Search for the biaxial strain in the (001) plane that gives CaS (rock salt) a target volume per atom

The question is at which biaxial strain in the (001) plane the volume per atom of CaS (rock salt) reaches 23.0 Å³, within 0.1 Å³. Calculations with PBEsol in VASP answer it. The set of accessible settings is limited to -1.5, -0.75, 0, +0.75 and +1.5 %.

The first run is made at 0 %. It gives 22.4 Å³. The current value is too low. It is known that stretching a crystal usually gives it more volume. The next setting is chosen on that basis. The run uses +0.75 %. It gives 22.7 Å³.

A straight line through the last two runs reaches the target at about +1.50 %. The nearest available setting is +1.5 %. It gives 23.0 Å³. The target of 23.0 Å³ is met within the tolerance. The search stops here.